Screening crystals that contain platinum for a prescribed maximum instantaneous d-shell moment

Which of the 11 crystals that contain platinum has a maximum instantaneous d-shell moment of 0.75 μB? A result within 0.05 μB is accepted, and the maximum instantaneous d-shell moment is obtained for each candidate separately from PBEsol+DMFT calculations in w2dynamics 1.1.5 on the bands of Quantum ESPRESSO 7.5. The calculations were performed on structures previously relaxed with r2SCAN. DMFT describes the paramagnet at 600 K. For each candidate, the maximum lasting d-shell moment has been calculated previously. These values are collected in the table.

| candidate | structure | max. lasting moment of a d shell (μB) |
|---|---|---|
| NiPt | CsCl type | 0.33 |
| NiPtGe | P4/nmm | 0.03 |
| Fe2CoPt5 | I4/mmm | 2.82 |
| Al7Ni5Pt2 | P2/m | 0.04 |
| Co2NiPt5 | I4/mmm | 1.65 |
| NbAl5Pt2 | I4/mmm | 0.17 |
| Al8Pt7Ru | Pm-3m | 0.22 |
| PdPtTe4 | P-3m1 | 0.04 |
| CoPt3 | Cu3Au type | 1.76 |
| Ti2Co3PtIr2 | C2/m | 0.43 |
| PdPt3Si4 | Pm | 0.01 |

For crystals that contain platinum, earlier results indicate that the maximum instantaneous d-shell moment is mostly larger where the maximum lasting d-shell moment is larger. This trend is used in choosing the next candidate.

The first candidate chosen is Ti2Co3PtIr2. Its maximum instantaneous d-shell moment is calculated as 1.59 μB. As the result is too high, NiPtGe is taken next, its maximum lasting d-shell moment of 0.03 μB being smaller. The calculation gives 0.96 μB. The value lies above the target. A candidate with a smaller maximum lasting d-shell moment is therefore needed, and PdPt3Si4, with 0.01 μB, is calculated, giving 0.77 μB. This result is within the tolerance of the target, so the search among the crystals is complete.